# Searching crystals of two elements for a wanted volume per atom

We search 11 crystals of two elements for a volume per atom of 24.44 Å³. The tolerance is 0.80 Å³. Candidates are calculated one at a time with PBE in VASP.

For each candidate, the mean atomic mass is already known:

```
candidate  structure  mean atomic mass (u)
Al2Si           Cmmm                    27
Be6N           Pm-3m                    10
PbO           Pca2_1                   112
TiH5          P4/nmm                     9
SnTe3         P4/mmm                   125
SiSb2       P4_2/nmc                    91
B5As2           R-3m                    29
GeSn2         P6/mmm                   103
Mg4S           P-3m1                    26
Sn3Te          Pm-3n                   121
Zn3S4           P31m                    46
```

Earlier results on crystals of two elements help here. Where the mean atomic mass is higher, the volume per atom is mostly larger. The next candidate is chosen on this basis.

First candidate: B5As2, with a volume per atom of 12.76 Å³.

Below the target, so we move to a higher mean atomic mass. SiSb2 (91 u) yields 28.02 Å³.

We are above the target. We pick a crystal with a lower mean atomic mass. That is Zn3S4, with 46 u, and it gives 24.49 Å³.

The target was 24.44 Å³. This crystal meets it, so the search stops here.